The question was which of 11 crystals of space group Cmc2_1 that contain arsenic had a band gap of 1.1 eV, within 0.1 eV. We calculated the band gap one candidate at a time, with PBEsol in VASP.

From earlier calculations we already had the mean nearest-neighbour distance of each candidate, listed below.

```
candidate  mean nearest-neighbour distance (Å)
B3AsP2                                  1.9672
In3AsP2                                 2.5595
Pd2As                                   2.5141
In3Sb2As                                2.7014
In3As2P                                 2.5769
Ag5AsS4                                 2.3978
Ga3AsN2                                 2.0478
In3SbAs2                                2.6690
KYCdAs2                                 2.8487
Al3As2N                                 2.0995
Al2InAs3                                2.4838
```

The choice was guided by earlier results for crystals of space group Cmc2_1 that contain arsenic, where those with a larger mean nearest-neighbour distance mostly had a smaller band gap.

The first candidate was Ga3AsN2, and its band gap came out as 1.3 eV. That was too high, so the next crystal had a larger mean nearest-neighbour distance. It was Al3As2N, with 2.0995 Å, and it gave 1.5 eV. The result for Al3As2N moved away from the target, against the rule of thumb, so mean nearest-neighbour distance was not all that mattered. We went on with the search. With the result above the target, we chose Al2InAs3, which had a larger mean nearest-neighbour distance at 2.4838 Å, and got 1.1 eV. That matched 1.1 eV, which made this the crystal we had been after.